The aim of this search is to find the biaxial strain in the (0001) plane at which the volume per atom of GaIn3Te4 (P3m1) reaches 33.46 Å³, within 0.07 Å³. The question is answered with PBE+D3(BJ) calculations in CP2K. The calculations are possible at the settings -3, -2, -1 and 0 % and at no others.

As a starting point, a run at -3 % yields 32.98 Å³.

Stretching a crystal usually gives it more volume, as is known from physics. With the current value too low, this fixes the side on which the next setting lies, and -2 % was therefore run. Its result was 33.47 Å³.

This is within the tolerance, and the search ends here after two runs.